### Pressure as a handle on the lattice parameter a of TaC (rock salt)

At which pressure does the lattice parameter a of TaC (rock salt) come to 4.4323 Å, within 0.0020 Å? Calculations with PBEsol in VASP 6.6.1 answer this. Runs can only be set up at the following settings: 0, 2.5, 5 and 7.5 GPa.

The first run, at 0 GPa, gives 4.4437 Å.

So far the result is too high, and it is known that pressure usually shortens the lattice parameters. The search therefore continues with 5 GPa and obtains 4.4229 Å.

From a linear estimate based on the last two runs, the target lies near 2.7 GPa. The closest setting we can use is 2.5 GPa, giving 4.4332 Å.

The target of 4.4323 Å is now met within the tolerance, and the search is complete.